For Ca3SbN (Pm-3m), we are looking for the strain along [001] under uniaxial stress that gives a volume per atom of 22.399 Å³ within 0.020 Å³. Each run is a PET-OMAD-S calculation in UPET. The available settings are -1.6, -0.8, 0, +0.8 and +1.6 %, and nothing in between can be run.

The first run, at -1.6 %, gives 21.900 Å³. Our current value is too low, and stretching a crystal usually gives it more volume. That tells us which side to search, so the next setting was -0.8 %, giving 22.022 Å³. The linear estimate from the two most recent runs is about +1.67 %, so we went to the nearest available setting, +1.6 %. That gives 22.387 Å³. This meets the target of 22.399 Å³ within the tolerance, and the search is finished.

The table below lists every run described above, in the order in which it was done.

```
strain (%)  volume per atom (Å³)
-1.6                      21.900
-0.8                      22.022
1.6                       22.387
```